This search looks for the share of Al replaced by In that brings the volume per atom of ScAl3O6 (Cm) to 12.7 Å³ (tolerance 0.2 Å³). Calculations use LDA in CP2K. The available settings are limited to 0, 33.3, 66.7 and 100 %, and the answer must be sought among these.

We started at 33.3 % and got 10.8 Å³. That falls short, but one run isn't enough to pick a direction. At 100 % we get 12.6 Å³. That matches 12.7 Å³ within the tolerance. Search finished.